We look for the share of Mg replaced by Al that brings the volume per atom of Mg (hcp) to 23.10 Å³, within 0.30 Å³, calculating each setting with EAM in LAMMPS 22 Jul 2025. Only the settings 0, 37.5, 87.5 and 100 % are available, so the search is limited to these values.

The first run, at 37.5 %, gives 20.23 Å³. Since the value is too low and one run cannot tell the direction, we also run at 87.5 %. The result is 17.46 Å³. The last step made things worse, so the next setting, 0 %, lies on the other side. It gives 23.09 Å³. This meets the target of 23.10 Å³ within the tolerance. The search is complete.